The aim is to find the share of Se replaced by S at which the band gap of CsK3Se6 (Cm) equals 2.11 eV, within a tolerance of 0.05 eV. The calculations use HSE06 in VASP. The crystal structures had been relaxed beforehand with PBEsol. The set of settings at which calculations were possible is limited to 0, 16.7, 66.7, 83.3 and 100 %.

The starting point is 0 %, for which the calculation returns 1.57 eV. A value that is too low at an extreme setting leaves only one direction open. Accordingly, 66.7 % was examined next, and it gave 2.08 eV. This lies within the tolerance around the target of 2.11 eV, and the search ends after two runs.